This section identifies which of 12 crystals of space group R3 has a minimum direct gap of 2.74 eV, within 0.10 eV. The minimum direct gap is calculated for one candidate at a time with RPBE in GPAW. A relaxation with PBE preceded these calculations and supplied the crystal structures.

The table below lists the candidates together with their known mean atomic mass.

\begin{tabular}{lr}
\hline
candidate & mean atomic mass (u) \\
\hline
Li2TaNbSe6 & 76.16 \\
ScAlInBiO6 & 49.17 \\
Zr3Ge3N8 & 43.12 \\
Zr3Si3N8 & 33.57 \\
LaFe2BiO6 & 55.56 \\
Zr3Sn3N8 & 52.99 \\
LuSc2AlO6 & 38.79 \\
Mg2SiSnO6 & 29.14 \\
Sc3InO6 & 34.57 \\
KLiTa2O6 & 50.39 \\
ZnCdSn2O6 & 51.12 \\
KLiTaNbO6 & 41.59 \\
\hline
\end{tabular}

In earlier work on crystals of space group R3, crystals with a higher mean atomic mass were mostly found to have a smaller minimum direct gap. The search uses this tendency to select candidates.

Calculated first, LuSc2AlO6 has a minimum direct gap of 4.55 eV. A result above the target calls for a crystal with a higher mean atomic mass. The next candidate, LaFe2BiO6 (55.56 u), gives 0.98 eV. A linear estimate from the last two results puts the target near a mean atomic mass of 47.29 u. The nearest remaining candidate is ScAlInBiO6, at 49.17 u, which yields 3.29 eV. The last two results, taken on a straight line, point to a mean atomic mass of about 50.69 u. The closest remaining crystal, KLiTa2O6 with 50.39 u, gives 2.80 eV. With its result inside the tolerance, this crystal is the one sought, and no further candidates are examined.